The aim here is to find the biaxial strain in its plane that gives SrHfTe6 (single layer) a mean nearest-neighbour distance of 3.111 Å, within 0.001 Å. I ran the calculations with MACE-MPA-0 in MACE. Runs can be done at 0, +1, +2 and +4 % and at no other setting.

The search began at 0 %, with a result of 3.097 Å.

At this point the result was too low. It is known that stretching a crystal usually moves its atoms apart, and that told me which side to search on. The next setting was +1 %, with a result of 3.104 Å.

Following a straight line through the last two runs leads to about +2.0 %. The nearest available setting, +2 %, gave 3.111 Å.

Since this lies within the tolerance, no further runs were needed. The search took three runs in total.